We wish to determine the strain along [1-100] under uniaxial stress for which PtSe2 (CdI2 type) has a Fermi velocity of 4.578 ×10⁵ m/s, allowing a tolerance of 0.007 ×10⁵ m/s. Each trial is a calculation with vdW-DF-cx, carried out in VASP. All structures entered the calculations in the form obtained from an earlier relaxation with PBE+D3(BJ). Calculations are available only at the following settings: -2.4, -1.2, 0, +1.2 and +2.4 %.

The first run, at 0 %, gives 4.610 ×10⁵ m/s.
The result lies above the target. To learn in which direction to move, we make a second run at +2.4 % and obtain 4.694 ×10⁵ m/s.
A linear estimate from the last two results places the target near -0.9 %. We therefore run at -1.2 %, the nearest setting available, and obtain 4.578 ×10⁵ m/s.
This value is close enough to 4.578 ×10⁵ m/s, and the search is complete after three runs.

The runs described above are collected in the following table, in the order in which they were carried out.

```
strain (%)  mean Fermi velocity (×10⁵ m/s)
0                                    4.610
2.4                                  4.694
-1.2                                 4.578
```